For GaAlP2 (P3m1), the pressure is sought at which the minimum direct gap equals 1.583 eV within a tolerance of 0.005 eV. The calculations use PBE in VASP 6.6.1. At settings other than 0, 0.5, 1, 1.5 and 2 GPa, no runs could be done.

The search begins at 0 GPa, where the result is 1.534 eV. The value from the first run is too low, and that run used the extreme setting. Accordingly, the search continues on the one remaining side with 1 GPa, which gives 1.586 eV. The result therefore agrees with the target of 1.583 eV within the tolerance, and no further run is needed. A value of exactly 1.583 eV corresponds, by interpolation, to about 0.942 GPa.